The aim is to find, among 11 crystals that contain tin, one with a volume per atom of 23.73 Å³, within a tolerance of 0.60 Å³. The calculations use PBE in VASP 6.6.1 and are done one candidate at a time. Before the search, we already know the mean atomic mass of each candidate, as listed below.

```
candidate            mean atomic mass (u)
TiSn2Te4 (Cmmm)                       114
Sn2TeO3 (P4mm)                         69
Si6Sn (P6/m)                           41
Si3Sn (P-6m2)                          51
Ti2SnTe3 (P-4m2)                      100
RbSn2 (cubic Laves)                   108
CuSnO (P-6m2)                          66
Rb3Sn (Cu3Au type)                     94
GaSnAs (P-6m2)                         88
CaSn3Se4 (Pm-3m)                       89
Sn3As (P6/mmm)                        108
```

For crystals that contain tin, earlier results suggest that a higher mean atomic mass usually comes with a larger volume per atom, and the search follows this.

1. For the first candidate, Si6Sn, the volume per atom comes out as 17.27 Å³.
2. The value lies below the target. The next candidate, Si3Sn, has a higher mean atomic mass of 51 u and yields 19.71 Å³.
3. From a linear estimate based on the last two results, the target should lie at a mean atomic mass of roughly 67 u. We take CuSnO, whose mean atomic mass of 66 u is nearest, and get 20.04 Å³.
4. Since the value falls short of the target, Sn2TeO3 was taken next because of its higher mean atomic mass of 69 u. The result is 19.18 Å³.
5. With Sn2TeO3 the value moved the wrong way, despite its mean atomic mass. Other factors matter too, and the search goes on. Since the value falls short of the target, GaSnAs was taken next because of its higher mean atomic mass of 88 u. The result is 23.74 Å³.

That matches the target of 23.73 Å³, so this crystal is the one sought.